# A survey of crystals of space group Pm that contain phosphorus for a chosen formation energy

The task is to find, among 13 crystals of space group Pm that contain phosphorus, a crystal with a formation energy of -0.38 eV/atom, give or take 0.02 eV/atom. Calculations with PBE, carried out in SIESTA, are made for one candidate after another.

The volume per atom of every candidate is already known from earlier calculations, as the following table shows.

| candidate | volume per atom (Å³) |
|---|---|
| Al5Ga2InAs6P2 | 23.91 |
| AlIn3As2P2 | 26.59 |
| Si5GeP8 | 20.83 |
| Rb2Cd8As5P | 27.80 |
| Al2Ga6Sb2AsP5 | 23.82 |
| In8Sb3P5 | 30.33 |
| AlGa3SbAs2P | 24.98 |
| Al4SbAs2P | 24.73 |
| In4Sb2AsP | 32.30 |
| AlGaIn2As3P | 26.13 |
| Al4AsP2N | 18.62 |
| Al3Ga2In3As6P2 | 25.36 |
| TaNbP2O10 | 13.41 |

For crystals of space group Pm that contain phosphorus, earlier results suggest that the volume per atom and the formation energy tend to rise together: a larger volume per atom mostly comes with a higher formation energy. This guides the choice of candidates.

Our first calculation is for Rb2Cd8As5P, and it returns a formation energy of -0.25 eV/atom. That result is too high, so a crystal with a smaller volume per atom comes next: AlGaIn2As3P, whose volume per atom is 26.13 Å³. It gives -0.34 eV/atom. The linear estimate based on the two most recent results is a volume per atom of about 25.39 Å³. Al3Ga2In3As6P2 comes closest among the remaining crystals, at 25.36 Å³, and gives -0.37 eV/atom. With that, the search is over, since this crystal matches the target within the tolerance after three runs.